We seek, among 10 crystals of space group F-43m, a crystal whose maximum atomic spin moment equals 1.5 μB to within 0.1 μB, calculating the maximum atomic spin moment of each candidate in turn with the unnamed code using r2SCAN.

The table below lists the density of states near the Fermi level of each candidate, taken from earlier calculations.

```json
[
  {"candidate": "MnCoRuSi", "DOS within 0.2 eV of the Fermi level (states/eV per atom)": 0.44},
  {"candidate": "MnCoRhGe", "DOS within 0.2 eV of the Fermi level (states/eV per atom)": 0.27},
  {"candidate": "FeCoNi2", "DOS within 0.2 eV of the Fermi level (states/eV per atom)": 1.00},
  {"candidate": "TiNbCo4", "DOS within 0.2 eV of the Fermi level (states/eV per atom)": 1.08},
  {"candidate": "Fe2PtSi", "DOS within 0.2 eV of the Fermi level (states/eV per atom)": 0.36},
  {"candidate": "FeCoPt2", "DOS within 0.2 eV of the Fermi level (states/eV per atom)": 0.79},
  {"candidate": "MnCoPtGe", "DOS within 0.2 eV of the Fermi level (states/eV per atom)": 0.20},
  {"candidate": "Fe2CoSi", "DOS within 0.2 eV of the Fermi level (states/eV per atom)": 0.52},
  {"candidate": "Fe2PtSn", "DOS within 0.2 eV of the Fermi level (states/eV per atom)": 0.40},
  {"candidate": "FeCoPd2", "DOS within 0.2 eV of the Fermi level (states/eV per atom)": 0.94}
]
```

Among crystals of space group F-43m, earlier results indicate that a higher density of states near the Fermi level mostly goes together with a smaller maximum atomic spin moment, which served as a guide in selecting the next candidate.

Beginning with Fe2PtSn, one obtains a maximum atomic spin moment of 3.1 μB. Because the last value is too high, TiNbCo4 is chosen next for its higher density of states near the Fermi level of 1.08 states/eV per atom, yielding 1.5 μB. This crystal is therefore the one that was sought, and the search ended there.